Selection of a crystal with a target maximum zone-centre phonon frequency without LO shift from crystals that contain aluminium

The question is which of 11 crystals that contain aluminium has a maximum zone-centre phonon frequency without LO shift of 783.4 cm⁻¹, within 10.0 cm⁻¹. Candidates were calculated one after another with LDA using CP2K 2026.2.

The bulk modulus of each candidate, as known from earlier calculations, is listed in the following table.

```
candidate    structure  bulk modulus (GPa)
AlIn2AsP2        I-4m2                72.4
Al4AsP3           P3m1                84.8
AlGaBiAs    I2_12_12_1                57.9
Al3As2P          I-4m2                79.0
Al2GaSb2As          Cm                61.5
Al2BiAs           P3m1                57.2
Al3P2N            Imm2               111.5
GaAlAs2          P-4m2                74.0
Sc2AlGaO6           Cm               171.8
Al2AsP           P-4m2                81.4
Al4Bi2SbAs       P-42m                55.1
```

The selection was guided by earlier results for crystals that contain aluminium, in which a higher bulk modulus is mostly accompanied by a higher maximum zone-centre phonon frequency without LO shift.

The search was begun with AlIn2AsP2, for which 402.1 cm⁻¹ was obtained.

As the value fell short of the target, Sc2AlGaO6, whose bulk modulus is higher at 171.8 GPa, was calculated next and gave 779.6 cm⁻¹.

The search was accordingly concluded, this crystal being the one that was looked for.